ZrHfSe2S2 (single layer): biaxial strain in its plane required for a target mean nearest-neighbour distance

Calculations with PBE in Quantum ESPRESSO determine at which biaxial strain in its plane the mean nearest-neighbour distance of ZrHfSe2S2 (single layer) reaches 2.599 Å within 0.001 Å. The accessible settings are limited to -1.5, -0.75, 0, +0.75 and +1.5 %.

We start at 0 %, which gives 2.604 Å. As stretching a crystal usually moves its atoms apart and the result so far is too high, the search moves to -1.5 %, giving 2.593 Å. From a straight line through the last two results, the target lies at about -0.68 %. We run at -0.75 %, the nearest setting available, and obtain 2.599 Å. This lies within tolerance, so the search stops after three runs.